## Searching crystals that contain mercury for a target mean nearest-neighbour distance

Among 12 crystals that contain mercury, one with a mean nearest-neighbour distance of 2.46 Å is sought, within 0.01 Å. The candidates are calculated one by one with Stillinger-Weber in LAMMPS. Below is the mean atomic mass of each candidate, known before the search.

```json
[
  {"candidate": "Zn3Hg3Se5S", "structure": "P3m1", "mean atomic mass (u)": 102},
  {"candidate": "Zn5HgSe6", "structure": "P3m1", "mean atomic mass (u)": 83},
  {"candidate": "Zn3HgS4", "structure": "P-43m", "mean atomic mass (u)": 66},
  {"candidate": "Hg6TeSe4S", "structure": "P3m1", "mean atomic mass (u)": 140},
  {"candidate": "Zn3HgTe3S", "structure": "Pmm2", "mean atomic mass (u)": 101},
  {"candidate": "Zn2CdHgTe2Se2", "structure": "Cmm2", "mean atomic mass (u)": 107},
  {"candidate": "Zn2HgTe2S", "structure": "P3m1", "mean atomic mass (u)": 103},
  {"candidate": "ZnHgSeS", "structure": "P3m1", "mean atomic mass (u)": 94},
  {"candidate": "Hg4Te3Se", "structure": "Pmm2", "mean atomic mass (u)": 158},
  {"candidate": "Cd2HgS3", "structure": "P6_3mc", "mean atomic mass (u)": 87},
  {"candidate": "Zn3Cd2HgTe6", "structure": "P3m1", "mean atomic mass (u)": 116},
  {"candidate": "HgZnTe2", "structure": "P3m1", "mean atomic mass (u)": 130}
]
```

Candidates are chosen with one trend in mind. In earlier results for crystals that contain mercury, those with a higher mean atomic mass mostly show a larger mean nearest-neighbour distance.

The first crystal tried is Hg6TeSe4S, with a mean nearest-neighbour distance of 2.62 Å.

This is too high. So a crystal with a lower mean atomic mass is next: Zn3HgTe3S, with 101 u. It gives 2.53 Å.

A linear estimate from the last two results points to a mean atomic mass near 71 u. The closest remaining candidate is Zn3HgS4 (66 u). Its result is 2.38 Å.

The result is below the target. The next candidate should have a higher mean atomic mass. That is Cd2HgS3, at 87 u, which gives 2.53 Å.

The last two results, joined by a straight line, suggest a mean atomic mass of about 77 u. Zn5HgSe6 is nearest among those left, at 83 u. It gives 2.46 Å.

The result is within the tolerance of the target. This crystal is the answer, found after five runs.